Among 8 crystals of three elements, we look for one with a Young's modulus of 41 GPa, to within 7 GPa. Candidates are calculated one after another with SevenNet-l3i5 in SevenNet.

For each candidate, the mean nearest-neighbour distance is already available from previous calculations:

\begin{tabular}{lrr}
\hline
candidate & structure & mean nearest-neighbour distance (Å) \\
\hline
HfV3N4 & P4/mmm & 2.06 \\
MgCd3O4 & Pm-3m & 2.35 \\
HfV2C3 & C2/m & 2.11 \\
GaAlSb2 & Pmn2\_1 & 2.68 \\
Co2NiCu & I4/mmm & 2.46 \\
AlCu6Sn & Pmm2 & 2.60 \\
Sc5Al2Sb7 & C2/m & 2.88 \\
Hf7NbC4 & R3m & 2.23 \\
\hline
\end{tabular}

Among crystals of three elements, a larger mean nearest-neighbour distance has mostly gone with a lower Young's modulus in earlier results. The search uses this as a guide. For HfV2C3, the first candidate, the calculated Young's modulus is 387 GPa. Too high. Next is a crystal with a larger mean nearest-neighbour distance, namely GaAlSb2 (2.68 Å), which gives 44 GPa. The tolerance is met, and the search ends with this crystal.